### Finding the pressure that gives Si5SnC4 (R3m) a desired mean nearest-neighbour distance

Here the question is at which pressure the mean nearest-neighbour distance of Si5SnC4 (R3m) comes to 1.895 Å (within 0.004 Å). Calculations with GFN1-xTB in tblite 0.8.0 provide the answer. Runs are available at 0, 5, 10, 15 and 20 GPa and at no other settings.

At 0 GPa, the starting point, the result is 1.924 Å. The value so far is too high. Since pressure usually brings the atoms closer together, the next run moved to 5 GPa, which gave 1.907 Å. Following a straight line through the two most recent runs, we expect the target around 8.5 GPa. At 10 GPa, the nearest available setting, we obtain 1.893 Å. This meets the target of 1.895 Å within the tolerance, which concludes the search.